Finding the strain along [0001] under uniaxial stress at which Rb4Au7Sn2 (R-3m) reaches a target volume per atom

For Rb4Au7Sn2 (R-3m), we look for the strain along [0001] under uniaxial stress that gives a volume per atom of 31.942 Å³ within 0.020 Å³. Each run is a calculation with PET-OMat-S in UPET. Calculations can be carried out only at the following settings: -0.75, 0, +0.75 and +1.5 %.

Starting at 0 %, the value comes out as 31.840 Å³. The value obtained so far is too low. Since stretching a crystal usually gives it more volume, the next run uses +0.75 %, which gives 31.941 Å³. This agrees with the target of 31.942 Å³ within the tolerance, which concludes the search after two runs.